## A search among crystals of two elements for a given density

The aim is to find, among 14 crystals of two elements, one whose density is 7.4 g/cm³ within 0.2 g/cm³. Candidates are done one at a time, with revPBE+D3(BJ) in the unnamed plane-wave code.

The candidates and their known mean atomic mass are as follows:

```
candidate,structure,mean atomic mass (u)
NaBi,P4/mmm,115.98
TiC,rock salt,29.94
ZrC,rock salt,51.62
ScS,rock salt,38.51
HfC,rock salt,95.25
AlNi,CsCl type,42.84
ZrN,rock salt,52.62
SnSe2,CdI2 type,92.22
HgS,rock salt,116.33
MgO,rock salt,20.15
NiO,rock salt,37.35
PbSe,rock salt,143.09
CuI,zinc blende,95.22
AlAs,zinc blende,50.95
```

In crystals of two elements, mean atomic mass and density mostly rise together, according to earlier results. So a higher mean atomic mass points to a higher density. This guides the choice. First comes ZrC, with a density of 6.8 g/cm³. The value is too low. So the next pick is ZrN, whose mean atomic mass is higher, at 52.62 u. It gives 7.4 g/cm³. This is the crystal that was sought. The search ends.